We want to know the biaxial strain in the (010) plane for which the mean nearest-neighbour distance of Na2In2S3 (C2/m) comes to 2.6699 Å within 0.0010 Å. Calculations with PBE, carried out in VASP, will tell us. Keep in mind that runs are available only at -0.8, 0, +0.8 and +1.6 %, so the answer has to be one of these values.

We begin with a run at +0.8 %, which gives 2.6879 Å.

Since the value is too high and stretching a crystal usually moves its atoms apart, there is no need to test settings on the other side. The next run, at -0.8 %, produces 2.6699 Å. Since the value now falls within the tolerance, no further runs are needed, and the search finishes after two runs.